Target: a surface energy of 0.23 J/m², within 0.02 J/m², among 15 films that contain selenium. Each candidate is calculated separately with LDA in GPAW 26.7.0.

Earlier calculations give the mean nearest-neighbour distance of every candidate, listed below.

| candidate | crystal structure | film | mean nearest-neighbour distance (Å) |
|---|---|---|---|
| Zn3SeS2(010) | Cc | 5.7 Å | 2.2601 |
| NiSe(10-10) | NiAs type | 9.4 Å | 2.4043 |
| Cd3Te2Se(11-20) | P3m1 | 4.5 Å | 2.6183 |
| GaCuSe2(110) | I-42d | 7.8 Å | 2.3337 |
| SnSe(001) | rock salt | 14.9 Å | 2.8203 |
| K2Se(111) | antifluorite | 4.3 Å | 3.2198 |
| GaTlSe2(100) | I4/mcm | 11.7 Å | 2.6057 |
| SnPb2TeSe2(110) | I4/mmm | 6.1 Å | 2.7980 |
| PdPtSe2S2(001) | P2_1/c | 8.4 Å | 2.2625 |
| Pt2TeSeS2(010) | Cm | 3.8 Å | 2.2592 |
| CuSe2(001) | Pa-3 | 9.0 Å | 2.3893 |
| PbSe(110) | rock salt | 10.7 Å | 2.9130 |
| Bi2Se3(100) | Pnma | 11.6 Å | 2.7535 |
| ZnCd2SeS2(010) | Cm | 4.0 Å | 2.3096 |
| MgSnSeS(11-20) | R3m | 7.8 Å | 2.5100 |

Past results on films that contain selenium point one way. A larger mean nearest-neighbour distance usually comes with a lower surface energy, and that helps decide what to try.

The first run is for CuSe2(001): 0.39 J/m². That's too high, so next is a crystal with a larger mean nearest-neighbour distance: Cd3Te2Se(11-20), at 2.6183 Å. It gives 0.32 J/m². A linear estimate from the two most recent results suggests a mean nearest-neighbour distance of approximately 2.9127 Å. The nearest remaining candidate is PbSe(110), with 2.9130 Å, which yields 0.58 J/m². With PbSe(110), the result moved off target despite its mean nearest-neighbour distance. The search goes on. With the result above the target, I go to a larger mean nearest-neighbour distance and calculate K2Se(111) (3.2198 Å). It gives 0.22 J/m². That is the one. Finished after four runs.